At what biaxial strain in the (001) plane does the volume per atom of B2SbAs (P-4m2) reach 15.9 Å³, to within 0.1 Å³? This question is addressed here by calculations with LDA in VASP 6.6.1. The set of settings at which calculations were possible is limited to -2, -1, 0, +1 and +2 %.

The first calculation, at 0 %, gives 15.4 Å³. The value obtained so far is too low. Since stretching a crystal usually gives it more volume, the next run uses +1 %, which gives 15.7 Å³.

A straight line through the preceding two runs meets the target at approximately +1.7 %. Since +2 % is the nearest setting available, the calculation is made there, giving 15.9 Å³. The target is thus reached within the tolerance, and the search ends here.